## Screening films with (010) faces that contain nitrogen for a set ionisation energy

Here we ask which of 10 films with (010) faces that contain nitrogen comes within 0.080 eV of an ionisation energy of 3.091 eV. Calculations with PBE in the unnamed code are run for one candidate after another. For each candidate, the mean nearest-neighbour distance is already known from earlier calculations. The values are collected in the following table.

```json
[
  {"candidate": "Sc3Al2N5(010)", "crystal structure": "Immm", "film": "8.9 Å", "mean nearest-neighbour distance (Å)": 2.118},
  {"candidate": "Ga3InN4(010)", "crystal structure": "Cm", "film": "5.0 Å", "mean nearest-neighbour distance (Å)": 1.927},
  {"candidate": "AlGaB2N4(010)", "crystal structure": "–", "film": "10 Å, Ga at the surface", "mean nearest-neighbour distance (Å)": 1.664},
  {"candidate": "Mg2ZnSi3N6(010)", "crystal structure": "Cm", "film": "9.2 Å", "mean nearest-neighbour distance (Å)": 1.775},
  {"candidate": "YSc3Ga2In3N9(010)", "crystal structure": "–", "film": "7 Å, Ga at the surface", "mean nearest-neighbour distance (Å)": 2.207},
  {"candidate": "YSc3In3Bi2N9(010)", "crystal structure": "–", "film": "7 Å, Bi at the surface", "mean nearest-neighbour distance (Å)": 2.283},
  {"candidate": "Y2Sc3AlN6(010)", "crystal structure": "C2/m", "film": "14.6 Å", "mean nearest-neighbour distance (Å)": 2.167},
  {"candidate": "AlBN2(010)", "crystal structure": "Pmc2_1", "film": "10.1 Å", "mean nearest-neighbour distance (Å)": 1.664},
  {"candidate": "YSc3Al2In3N9(010)", "crystal structure": "–", "film": "7 Å, Al at the surface", "mean nearest-neighbour distance (Å)": 2.173},
  {"candidate": "Lu2YN3(010)", "crystal structure": "Immm", "film": "7.2 Å", "mean nearest-neighbour distance (Å)": 2.334}
]
```

For films with (010) faces that contain nitrogen, earlier results point to an opposite trend: a larger mean nearest-neighbour distance mostly means a lower ionisation energy. That trend guides our choice.

The search opens with AlBN2(010), whose calculated ionisation energy is 5.228 eV. That is too high, so next we take a crystal with a larger mean nearest-neighbour distance: YSc3In3Bi2N9(010), whose mean nearest-neighbour distance is 2.283 Å. It gives 3.693 eV. We are too high, which points to a crystal with a larger mean nearest-neighbour distance. With 2.334 Å, Lu2YN3(010) fits, and it gives 3.136 eV. So this crystal is the one we were searching for, and we can stop here.